Finding the biaxial strain in the (0001) plane that gives Si3Ge (R3m) a chosen strain normal to the plane

Runs with PBEsol in GPAW are used to find the biaxial strain in the (0001) plane that brings the strain normal to the plane of Si3Ge (R3m) to 0.56 %, within 0.07 %. The choice is limited to -1.5, -0.75, +0.75 and +1.5 %, since runs are possible only there.

The first run, at -1.5 %, gives 0.69 %. The value so far is too high. Since a crystal that is stretched in a plane usually gets thinner across it, the next setting is +0.75 %, which gives -0.33 %. With the target bracketed by -1.5 % and +0.75 %, the next run, at -0.75 %, gives 0.34 %. Between -1.5 % and -0.75 % no further setting exists, although the target of 0.56 % falls between their results. Neither is close enough. -1.5 % comes closest, at 0.69 %, and a straight line through both results reaches the target at roughly -1.22 %.